# The maximum zone-centre phonon frequency without LO shift of crystals that contain tantalum and the choice of one crystal to match a target

We searched among 13 crystals that contain tantalum for one with a maximum zone-centre phonon frequency without LO shift of 345.31 cm⁻¹, within 20.00 cm⁻¹, calculating the maximum zone-centre phonon frequency without LO shift of one candidate at a time with MACE-MPA-0 in MACE. The table below lists the volume per atom of each candidate, taken from earlier calculations.

```
candidate,volume per atom (Å³)
ZrTa7Si8 (Pmmm),15.78
TaV3C4 (Pm-3m),9.62
Zr2TaAlW4 (P4/mmm),17.59
NaLiTa2Se6 (R3),24.03
TaRuS4 (P2_1/c),16.81
Ta2Co5Ir (Amm2),12.74
TaFeO4 (P2_1/c),11.51
TaSi5C6 (P3m1),11.20
TaNb3N4 (Pm-3m),11.04
TiTaB2 (P4/mmm),11.84
TaNbAg2O6 (R-3),12.56
Zr2TaGeO8 (P-4m2),11.21
Hf5TaC4 (P-3m1),14.81
```

Among crystals that contain tantalum, earlier results showed that the maximum zone-centre phonon frequency without LO shift was mostly lower where the volume per atom was larger. The search followed this trend.

We began with ZrTa7Si8 and obtained 385.32 cm⁻¹. The last value exceeded the target, so TaRuS4, with its larger volume per atom of 16.81 Å³, was calculated next, giving 347.68 cm⁻¹. The result was within the tolerance of the target, which identified this crystal as the one sought.